## Searching crystals that contain germanium for a target effective electron mass

The question is which of 11 crystals that contain germanium has an effective electron mass of 0.134 mₑ, within 0.020 mₑ. We calculate the effective electron mass for one candidate at a time, with PBE in VASP. The calculations used structures that had first been relaxed with PBEsol.

We begin from values obtained in earlier calculations. The band gap of each candidate is shown below.

| candidate | band gap (eV) |
|---|---|
| SiGe3O8 (C2) | 3.802 |
| Hf3Ge3N8 (R3) | 1.310 |
| HfSi2GeO8 (I-4m2) | 1.637 |
| Mg2Ag4SiGeTe8 (C2) | 0.423 |
| Li2HgGeO4 (C222_1) | 1.608 |
| Si2GeSnO8 (Pm) | 2.369 |
| Hf2SiGeO8 (Immm) | 1.638 |
| GeSeS (C2) | 1.717 |
| ZnCu2GeS4 (I-42m) | 0.455 |
| SiGe5N8 (R-3m) | 2.221 |
| HfSiGeN4 (Pm) | 2.056 |

For crystals that contain germanium, earlier results indicate that the effective electron mass is mostly larger when the band gap is larger. The next candidate is chosen with this in mind. We start with Hf2SiGeO8 and obtain an effective electron mass of 0.407 mₑ. The result is above the target. We therefore choose a candidate with a smaller band gap, namely Mg2Ag4SiGeTe8 (0.423 eV), and obtain 0.094 mₑ. Linear estimate from the last two points: a band gap of about 0.578 eV. The closest remaining candidate is ZnCu2GeS4, at 0.455 eV, and it yields 0.121 mₑ. The search is complete: this is the crystal we were after, found after three runs.